### Which strain along [001] under uniaxial stress gives ZrNbCN (P4mm) the transverse strain we want

For ZrNbCN (P4mm), I searched for the strain along [001] under uniaxial stress that gives a transverse strain of -0.648 %, within 0.070 %. The runs used MACE-MPA-0 in MACE. At the moment the only settings I can compute are -3, -1.5, +1.5 and +3 %.

I started at +1.5 %. That gives -0.326 %. Right now the value is too high. Since a crystal that is stretched in one direction usually shrinks across it, I moved to +3 %. The value there is -0.636 %. This is close enough to -0.648 %. The search ends after two runs.